The aim is to find the strain along [1-100] under uniaxial stress that brings the volume per atom of CdS (wurtzite) to 24.59 Å³, within a tolerance of 0.01 Å³. The calculations are carried out with PET-OMAD-S in UPET. It should be recorded that runs were possible at -2.25, -1.5, -0.75 and 0 % and at no other settings.

The series began at 0 %, with a result of 24.75 Å³. Since the value so far is too high and stretching a crystal usually gives it more volume, the search continued with −0.75 %. This run gave 24.70 Å³. The last two results, joined by a straight line, indicate roughly −2.40 %. At −2.25 %, the closest setting, the result was 24.59 Å³. This result falls within the accepted tolerance around the target of 24.59 Å³. No further setting was tested.